Among 12 hafnium vacancies, we looked for one with a defect formation energy of 8.14 eV, allowing 0.40 eV, and evaluated the candidates one by one with PBEsol in VASP 6.6.1.

For each candidate the maximum shift of a host atom is already known from earlier calculations:

| candidate | crystal structure | defect | max. shift of a host atom (Å) |
|---|---|---|---|
| Mg2Hf3O8 | P6_3mc | Hf vacancy, cell of 25 atoms | 0.9 |
| Zr2Hf2MoC5 | R-3m | Hf vacancy, cell of 29 atoms | 0.2 |
| HfNb3N4 | P-6m2 | Hf vacancy, cell of 31 atoms | 0.1 |
| Hf2Ti4C3N3 | Cm | Hf vacancy (next to 2 C and 4 N), cell of 35 atoms | 0.1 |
| HfMoPb2S4 | P-6m2 | Hf vacancy, cell of 31 atoms | 0.2 |
| HfTiO4 | P-42_1m | Hf vacancy, cell of 23 atoms | 0.5 |
| ZrHfTi2N4 | Pmm2 | Hf vacancy, cell of 31 atoms | 0.1 |
| HfSiO4 | Cmmm | Hf vacancy, cell of 23 atoms | 0.4 |
| Hf2TiCN2 | P3m1 | Hf vacancy (next to 6 N), cell of 23 atoms | 0.1 |
| Hf5CN4 | Immm | Hf vacancy (site 2 of 3), cell of 29 atoms | 0.1 |
| Hf2TaNbN4 | P3m1 | Hf vacancy (site 2 of 2), cell of 31 atoms | 0.1 |
| Hf5GeN8 | Pm | Hf vacancy (site 3 of 5), cell of 27 atoms | 1.2 |

For hafnium vacancies, earlier results show a higher defect formation energy mostly where the maximum shift of a host atom is larger, so this trend guides the search.

The search began with the Hf vacancy in HfTiO4, with a result of 16.52 eV. The result exceeds the target, so the next choice was the Hf vacancy in HfNb3N4, with its smaller maximum shift of a host atom of 0.1 Å. It gives 2.24 eV. As this falls short of the target, we moved to the Hf vacancy in HfSiO4, a crystal with a larger maximum shift of a host atom (0.4 Å), which gives 13.35 eV. Since the result is too high, we chose the Hf vacancy in Zr2Hf2MoC5, whose maximum shift of a host atom is smaller at 0.2 Å, and obtained 7.98 eV. This is within the tolerance, so the crystal sought has been found after four runs.